For 9 crystals of the WC type that contain hafnium, PBE calculations in VASP determine the lattice parameter a one crystal at a time until one matches 2.960 Å within 0.007 Å. The following table gives the known mean atomic mass for all candidates.

| candidate | mean atomic mass (u) |
|---|---|
| HfFe | 117.2 |
| ZrHf | 134.9 |
| LuHf | 176.7 |
| HfMn | 116.7 |
| HfC | 95.3 |
| LiHf | 92.7 |
| HfAl | 102.7 |
| HfN | 96.2 |
| HfRe | 182.4 |

Earlier results for crystals of the WC type that contain hafnium show that those with a higher mean atomic mass mostly have a larger lattice parameter a. This guides the choice among the candidates.

1. We start with HfC, whose lattice parameter a comes out as 3.233 Å.
2. To bring the value down, the next candidate is LiHf, with a lower mean atomic mass of 92.7 u. It gives 2.963 Å.

With 2.963 Å, LiHf meets the target of 2.960 Å. The search takes two runs.